**Finding the pressure that gives InAs (zinc blende) a set lattice parameter a**

Find, with PBEsol in VASP 6.6.1, the pressure that gives InAs (zinc blende) a lattice parameter a of 6.000 Å within 0.007 Å. Runs can be made at 0, 1.5, 3 and 4.5 GPa only.

The run at 0 GPa comes out at 6.092 Å. The value is too high. Since pressure usually shortens the lattice parameters, the next setting is 3 GPa, which gives 5.995 Å. This lies within the tolerance. Done after two runs.